**A survey of crystals of space group Cc for a prescribed volume per atom**

Which of 12 crystals of space group Cc has a volume per atom of 20.18 Å³, to within 0.40 Å³? To answer this, the volume per atom is calculated with PBEsol in GPAW 26.7.0 for one candidate at a time.

The mean atomic mass of each candidate, already known, is listed in the following table.

| candidate | mean atomic mass (u) |
|---|---|
| GaCuHg2Se3S | 100.43 |
| Al3AsP2 | 36.30 |
| SiO2 | 20.03 |
| TaNb3P4 | 72.95 |
| SiGeAs2O | 53.31 |
| Ga2Se3 | 75.27 |
| SnSiO4 | 35.13 |
| Cu2GeTe3 | 97.09 |
| TiGeN2O | 32.90 |
| GaCuSeS | 61.08 |
| Si5GeN8 | 23.22 |
| GeSeS | 61.22 |

Among crystals of space group Cc, a higher mean atomic mass has in earlier results mostly gone together with a larger volume per atom. The search draws on this tendency.

The search begins with GaCuHg2Se3S, whose volume per atom is calculated to be 24.17 Å³. Since the value exceeds the target, the next candidate should have a lower mean atomic mass. The choice falls on Ga2Se3 (75.27 u), which gives 24.46 Å³. The result for Ga2Se3 has moved away from the target, contrary to the rule of thumb, which indicates that the mean atomic mass is not the only factor involved. The search nonetheless continues. Being too high, this value points to a crystal with a lower mean atomic mass. SiGeAs2O, with 53.31 u, is calculated next and gives 20.37 Å³. The result matches the target of 20.18 Å³, so this crystal is the one sought.